## Which pressure gives Al4CuRh (P4/mmm) the desired volume per atom

The goal is a volume per atom of 15.9 Å³ for Al4CuRh (P4/mmm), within 0.1 Å³. We vary the pressure and calculate with PBEsol in VASP. Calculations are available only at 0, 3, 6, 9 and 12 GPa.

The first run, at 0 GPa, gives 16.3 Å³.
So far the value is too high. The next setting is 3 GPa, chosen because pressure lowers the volume per atom. It gives 15.9 Å³.
The result lies within the tolerance. The search ends after two runs.